A target density among crystals of space group I-4 that contain oxygen

We are looking among 11 crystals of space group I-4 that contain oxygen for one with a density of 5.75 g/cm³, give or take 0.09 g/cm³. Each candidate is calculated separately with MACE-MPA-0 in MACE 0.3.16. This table gives the known mean atomic mass for every candidate.

| candidate | mean atomic mass (u) |
|---|---|
| SrCaTaGaO6 | 47 |
| HfSiGeSnO8 | 44 |
| SrCaTiSnO6 | 39 |
| ZrSiGeSnO8 | 37 |
| YNbGe2O8 | 38 |
| ZrSi2GeO8 | 29 |
| Hf2SiGeO8 | 49 |
| LaScNb2O8 | 41 |
| Cd4SiGeO8 | 48 |
| BaCaWPbO6 | 66 |
| ScTa2AlO8 | 47 |

Among crystals of space group I-4 that contain oxygen, a higher mean atomic mass has mostly gone with a higher density in earlier results. That guides which candidate we try. Starting with BaCaWPbO6, we get 7.31 g/cm³. Above the target, so a lower mean atomic mass is next: Hf2SiGeO8 with 49 u. Result: 7.90 g/cm³. That run for Hf2SiGeO8 moved away from the target. Mean atomic mass does not settle it by itself, and we carry on. Since that is too high, we choose ZrSi2GeO8, with a lower mean atomic mass of 29 u, and obtain 4.87 g/cm³. Drawing a line through the last two points, the target sits near a mean atomic mass of 35 u. ZrSiGeSnO8 comes closest with 37 u and gives 5.74 g/cm³. That is close enough to 5.75 g/cm³. This crystal is the answer, and the search took four runs.